ZrTiS6 (single layer): finding the biaxial strain in its plane that gives a chosen minimum direct gap

The question is which biaxial strain in its plane gives ZrTiS6 (single layer) a minimum direct gap of 0.79 eV, to within 0.01 eV. I answered it with PBE calculations in PySCF. The crystal structures used here were relaxed with PBEsol first. Runs are only available at 0, +1.5, +3 and +4.5 %.

At 0 % the result is 0.66 eV.

The value from the first run, at the edge of the available settings, is too low. That leaves one direction only, and +3 % gives 0.75 eV.

The last two runs, joined by a straight line, put the target near +4.3 %. The closest available, +4.5 %, gives 0.79 eV.

Close enough to 0.79 eV, so that ends the search after three runs.